## Finding the biaxial strain in the (001) plane that gives Ge4Se3S (Pm) its wanted band gap

At which biaxial strain in the (001) plane does the band gap of Ge4Se3S (Pm) reach 1.17 eV, within 0.03 eV? Calculations with HSE06@PBE in GPAW 26.7.0 answer this. The crystal structures come from an earlier relaxation with rev-vdW-DF2. The available runs use -2.4, -1.6, -0.8 and 0 %, and nothing lies in between.

We start at 0 % and obtain 1.36 eV. The search starts at the end of the available range, but the value there is too high. As a result, every remaining candidate lies on one side, and -0.8 % comes next. It yields 1.18 eV. This meets the target of 1.17 eV within the tolerance, after two runs in total.